This section looks for the biaxial strain in the (0001) plane at which the mean nearest-neighbour distance of Sc2AlInO6 (R3) comes to 2.004 Å (to within 0.002 Å). The calculations use MACE-MPA-0 in MACE 0.3.16. Calculations can be run only at the following settings: -2, -1, 0, +1 and +2 %.

Starting at 0 %, we obtain 1.998 Å.
The value so far is too low. Since stretching a crystal usually moves its atoms apart, the next setting to try is +2 %, which gives 2.019 Å.
Drawing a straight line through the last two results, we expect the target at about +0.6 %. The nearest setting we can use is +1 %. It gives 2.008 Å.
The target of 2.004 Å lies between the results for 0 % and +1 %, which are neighbouring settings, yet neither result falls within the tolerance. The closer of the two is +1 %, with 2.008 Å. A straight line between the two results reaches the target at about +0.6 %.